Search over thickness of a film with (11-20) faces for the wanted density of states near the Fermi level of Hf3N2 (R-3m)

We want the thickness of a film with (11-20) faces at which the density of states near the Fermi level of Hf3N2 (R-3m) comes to 0.702 states/eV per atom, give or take 0.010 states/eV per atom, and we are finding it with rev-vdW-DF2 in CP2K. For the geometry, we relied on structures relaxed earlier with r2SCAN. Runs are only possible at 6.4, 8, 9.6 and 11.2 Å.

First up is the run at 11.2 Å, which gives 0.446 states/eV per atom. A value that is too low from the very end of the range narrows things down to one side. Our next run therefore used 8 Å, and it returned 0.601 states/eV per atom. We are heading the right way and need to go further, so the next run is at 6.4 Å. It comes out at 0.704 states/eV per atom. With that inside the tolerance, we can stop. The search used three runs altogether.